Here the biaxial strain in the (0001) plane is varied until the electronic permittivity of SrPtTeO6 (P312) lies within 0.01 of 4.00. Every run uses r2SCAN+D3(BJ) and the unnamed program. Only the settings -4.5, -3, -1.5 and 0 % can be computed. Intermediate values are not available.

At 0 % the calculation gives 4.07.

The opening run, at an extreme setting, gave too high a value. That leaves settings on a single side. Next is -1.5 %, with a result of 3.99. This meets the target of 4.00 within the tolerance, and the search ends after two runs.